# Tuning the electron affinity of CaO (rock salt) by thickness of a film with (001) faces

Using VASP with PBE, we change the thickness of a film with (001) faces for CaO (rock salt) until its electron affinity lies within 0.01 eV of 1.18 eV. The available settings are 4.8, 9.7, 14.5 and 19.4 Å, and no others.

Starting point: 4.8 Å, giving 1.34 eV. The first run used an end setting of the range and its result was too high, so only settings on one side remain. The next is 9.7 Å, which gives 1.18 eV. The result is close enough to 1.18 eV, and the search ends here.